Target volume per atom for Al6Co2RhRu3 (Cmmm): a search over biaxial strain in the (001) plane

Using GPAW 26.7.0 with PBEsol, the search determines the biaxial strain in the (001) plane at which the volume per atom of Al6Co2RhRu3 (Cmmm) equals 12.92 Å³, within a tolerance of 0.02 Å³. No runs can be made between the listed settings, which are -0.8, 0, +0.8 and +1.6 %.

The first run, at +0.8 %, gives 12.79 Å³. The value obtained so far is too low. Because stretching a crystal usually gives it more volume, the search moves to +1.6 %, which gives 12.91 Å³. The value is close enough to the target, and the workflow ends the search at this point.